Finding the thickness of a film with (110) faces at which SiTe2 (I-42d) reaches a target mean nearest-neighbour distance

For SiTe2 (I-42d), the aim is to find the thickness of a film with (110) faces at which the mean nearest-neighbour distance comes to 2.46 Å, within 0.01 Å, using PET-MAD-S 1.6 calculations in UPET 0.3.1. Only the settings 6.7, 11.1, 15.5 and 20 Å were available for the runs.

Starting at 20 Å, the calculation gives 2.49 Å. A value that is too high at an end of the range leaves just one direction to go. So the search moves to 15.5 Å. This run gives 2.48 Å. The last step went the right way but not far enough, so the next run is at 11.1 Å, further on. It gives 2.46 Å. This is within the tolerance, so the search ends here.